We calculate the surface energy of 12 films that contain selenium one by one with PET-OMat-S+D3(BJ) in UPET 0.3.1 until one lands within 0.010 J/m² of 0.558 J/m². The table below lists the mean nearest-neighbour distance of each candidate from earlier calculations.

| candidate | crystal structure | film | mean nearest-neighbour distance (Å) |
|---|---|---|---|
| Zn4SeS3(11-20) | P3m1 | 7.7 Å | 2.302 |
| Cd6Te5Se(10-10) | P31m | 6.9 Å | 2.751 |
| Hg3Te2Se(100) | I-4m2 | 4.5 Å | 2.700 |
| Cd5Te4Se(11-20) | R3m | 4.5 Å | 2.725 |
| CdSe(110) | zinc blende | 8.8 Å | 2.614 |
| ZnHg2SeS2(11-20) | P3m1 | 4.2 Å | 2.410 |
| Cd2HgTe2Se(11-20) | P3m1 | 9.0 Å | 2.707 |
| MgZnSe2(11-20) | P3m1 | 6.1 Å | 2.450 |
| AlInSe3(10-10) | R32 | 3.9 Å | 2.502 |
| Zn5Te2SeS2(010) | Imm2 | 8.2 Å | 2.417 |
| ZnCd2SeS2(100) | Imm2 | 6.1 Å | 2.397 |
| MgCdSe2(11-20) | P3m1 | 4.3 Å | 2.544 |

Among films that contain selenium, those with a larger mean nearest-neighbour distance mostly have a lower surface energy, according to earlier results. We use this to choose the next candidate. We start with ZnHg2SeS2(11-20), which gives 0.301 J/m². The result falls short of the target. We move to a smaller mean nearest-neighbour distance and take Zn4SeS3(11-20) (2.302 Å), which yields 0.567 J/m². That result matches the target within the tolerance, and this crystal is the one the search looks for.